Search among crystals that contain indium by formation energy

This section searches 12 crystals that contain indium for one with a formation energy of -0.77 eV/atom, within 0.03 eV/atom, calculating one candidate at a time with PBE in SIESTA 5.4.2. Earlier calculations give the following values of volume per atom for the candidates.

```
candidate                  volume per atom (Å³)
InAgTeS (C2)                             30.336
GaInN2 (Cm)                              13.958
In3CuAu2PdSn (Pm)                        20.575
AlGa4InN6 (Cm)                           12.386
AlInO3 (cubic perovskite)                10.357
Al5Ga2InAs6P2 (Pm)                       23.910
AlIn2Bi3 (P3m1)                          38.111
Li2MgIn (Heusler)                        19.087
In8Sb3N5 (Pm)                            24.311
Ga3InSb4 (P-43m)                         32.149
InSe (rock salt)                         26.672
In4Sb3N (P-43m)                          30.671
```

For crystals that contain indium, earlier results point to a trend: a larger volume per atom mostly comes with a higher formation energy. The choice of candidates follows it.

The search begins with GaInN2, which gives -0.28 eV/atom.

This is too high, so a crystal with a smaller volume per atom comes next: AlInO3, whose volume per atom is 10.357 Å³. It gives -1.88 eV/atom.

Linear estimate from the last two results: a volume per atom of about 12.855 Å³. Nearest among those left is AlGa4InN6 with 12.386 Å³. Its result is -0.64 eV/atom.

In total, three runs were made. The results of those runs and the rule used to choose candidates suggest that the wanted crystal should have a volume per atom from 10.357 Å³ to 12.386 Å³. No candidate left untried lies in that range. The closest result was -0.64 eV/atom, for AlGa4InN6.